**Tuning the band gap of Ga4GeSb2Te (I-42m): a search over share of Ga replaced by Al**

Runs with r2SCAN in the unnamed code are used to determine the share of Ga replaced by Al at which Ga4GeSb2Te (I-42m) has a band gap of 1.327 eV, within 0.040 eV. The settings open to calculation are limited to 0, 25, 50, 75 and 100 %.

At 50 %, the first calculation gives 0.978 eV. This lies below the target. To establish the direction, a second run is carried out at 75 %, which gives 0.987 eV.

This moved towards the target but fell short. A run further on, at 100 %, gives 1.328 eV. As this is within the tolerance around the target, the search ends. An interpolation between the runs puts the point of exactly 1.327 eV at roughly 99.9 %.

Below is the full set of runs, listed in the order performed.

```
share replaced (%)  band gap (eV)
50                          0.978
75                          0.987
100                         1.328
```